The aim is to find the strain along [0001] under uniaxial stress at which the density of LaAgO2 (R-3m) reaches 6.144 g/cm³, within 0.001 g/cm³. Calculations with PET-OMAD-S in UPET are used to answer this. Runs can be performed at -2, -1, 0, +1 and +2 %, and at no settings in between.

At 0 %, the first calculation gives a value of 6.132 g/cm³. At this point the result is too low. It is known that stretching a crystal usually lowers its density. This points the search toward −2 %, where the value is 6.144 g/cm³. Since this falls within the tolerance, the search is finished.